## How the pressure sets the lattice parameter c of MgAlInO4 (R3m)

Here we want to know what pressure brings the lattice parameter c of MgAlInO4 (R3m) to 25.1692 Å, within a tolerance of 0.0200 Å. Each step is a calculation with SevenNet-l3i5 using SevenNet. In this tutorial, the only settings we can run are 0, 1.5, 3, 4.5 and 6 GPa.

At 0 GPa, the first run comes out at 25.4836 Å. So far the value is too high. Since pressure usually shortens the lattice parameters, the next setting should lie on the side this points to, so we try 3 GPa. It gives 25.3259 Å. Next, we draw a straight line through the last two points. It meets the target near 6.0 GPa, so we run at 6 GPa, the closest setting, and get 25.1772 Å. That is within the tolerance of the target, so the search is finished.

All of the runs discussed so far are collected in the following table, from first to last.

\begin{tabular}{lr}
\hline
pressure (GPa) & c (Å) \\
\hline
0 & 25.4836 \\
3 & 25.3259 \\
6 & 25.1772 \\
\hline
\end{tabular}